For ZrHfCl8 (P2), the minimum direct gap should reach 5.25 eV, give or take 0.01 eV. The setting varied is the biaxial strain in the (001) plane, and each run uses HSE06@PBE in GPAW 26.7.0. The crystal structures were relaxed with PBE+D3(BJ) before these calculations. Runs are available only at the following settings: -1.5, 0, +1.5 and +3 %.

The first calculation is done at −1.5 % and comes out at 5.21 eV.

A first run at the edge of the range gave too low a value. There is nothing further out to try, so the search moves inward to +1.5 %, which yields 5.28 eV.

Drawing a straight line through the last two results puts the target near +0.2 %. The closest setting on offer is 0 %, and it gives 5.25 eV.

That falls within the tolerance, which completes the search in three runs.

The following table gathers every run described so far, listed in the order they were done.

| strain (%) | minimum direct gap (eV) |
|---|---|
| −1.5 | 5.21 |
| 1.5 | 5.28 |
| 0 | 5.25 |